The task is to find the biaxial strain in the (0001) plane at which ZnTe (wurtzite) has a band gap of 1.05 eV, within 0.01 eV, using LDA in Elk 10.4.9. Before these calculations, the structures had been relaxed with PBEsol. Calculations are available only at the following settings: -1.5, 0, +1.5 and +3 %.

A first run is made at 0 %. It gives 1.12 eV. The result lies above the target, and one run cannot show which way to move. The run at -1.5 % gives 1.14 eV. The last step led away from the target. At +1.5 %, on the other side, the value is 1.05 eV. This is within the tolerance, which ends the search after three runs.